Screening of crystals of space group P3m1 by elastic constant C33

An elastic constant C33 of 41.76 GPa, within 3.00 GPa, was sought among 9 crystals of space group P3m1 by calculating one candidate at a time with MACE-MPA-0+D3(BJ) in MACE.

Earlier calculations have provided the volume per atom for each candidate. These values are given below.

| candidate | volume per atom (Å³) |
|---|---|
| In2SeS | 28.8 |
| GdScO3 | 12.7 |
| AlAgTe2 | 26.3 |
| Mg2Zn3HgS6 | 21.5 |
| GaIn3Te2SeS | 30.4 |
| In8Se7S | 29.8 |
| Al2SeS | 23.4 |
| Zr2SeS3 | 23.0 |
| Ga2SeS | 23.4 |

Earlier results for crystals of space group P3m1 show that those with a larger volume per atom mostly have a lower elastic constant C33. This relation was used to guide the choice of candidates.

The calculation for AlAgTe2, taken first, gave 100.41 GPa.

Too high a result led to the choice of a crystal with a larger volume per atom, namely In8Se7S (29.8 Å³), which yielded 38.11 GPa.

Too low a result led to the choice of a crystal with a smaller volume per atom, namely In2SeS (28.8 Å³), which yielded 43.05 GPa.

This crystal was therefore identified as the one sought, after three runs.